The aim is to find the pressure giving RbHgBr3 (cubic perovskite) a lattice parameter a of 5.459 Å, accurate to 0.010 Å. Each run is an r2SCAN calculation in VASP. We can run calculations at 0, 1, 2, 3 and 4 GPa and at no other settings.

We start at 0 GPa, which gives 5.577 Å.

The current value is too high. It is known that pressure usually shortens the lattice parameters, so 2 GPa is the sensible next step. The run at 2 GPa gives 5.465 Å. The target is reached at 2 GPa, with a value of 5.465 Å. The search took two runs.